**Strain along [001] under uniaxial stress and the minimum direct gap of PtS (P4_2/mmc)**

The question addressed here is at which strain along [001] under uniaxial stress the minimum direct gap of PtS (P4_2/mmc) comes to 1.33 eV, allowing a deviation of 0.02 eV. Calculations with HSE06@PBE, run in GPAW, are used to answer it. The crystal structures used here had already been relaxed with r2SCAN before these calculations were run. Calculations in this data set can be run only at -1.5, 0, +1.5 and +3 %, and no intermediate settings are available.

The first run, at 0 %, gives 1.57 eV. Being too high, this first value calls for a second run to find the direction. At -1.5 % the result is 1.67 eV.

Drawing a straight line through the two most recent results puts the target at about +3.6 %. The closest setting that can be used is +3 %, which gives 1.34 eV. This meets the target of 1.33 eV within the tolerance, and the search stopped after three runs in total.

The table below lists every run described above in the order in which it was carried out.

```json
[
  {"strain (%)": 0, "minimum direct gap (eV)": 1.57},
  {"strain (%)": -1.5, "minimum direct gap (eV)": 1.67},
  {"strain (%)": 3, "minimum direct gap (eV)": 1.34}
]
```